At which biaxial strain in the (100) plane does the mean nearest-neighbour distance of HfTiN2 (C2/m) reach 2.157 Å, within 0.001 Å? We answer this with PBEsol calculations in VASP 6.6.1. The accessible settings are restricted to 0, +1.5, +3 and +4.5 %.

A first calculation at 0 % yields 2.140 Å. Because stretching a crystal usually moves its atoms apart, a value that is too low points to +1.5 %. It gives 2.148 Å.

A linear estimate from the last two runs points to about +3.2 %. We run the nearest setting, +3 %, and obtain 2.157 Å. With this result within tolerance, the search for 2.157 Å ends.

The following table collects all runs above, in order of execution.

```
strain (%)  mean nearest-neighbour distance (Å)
0                                         2.140
1.5                                       2.148
3                                         2.157
```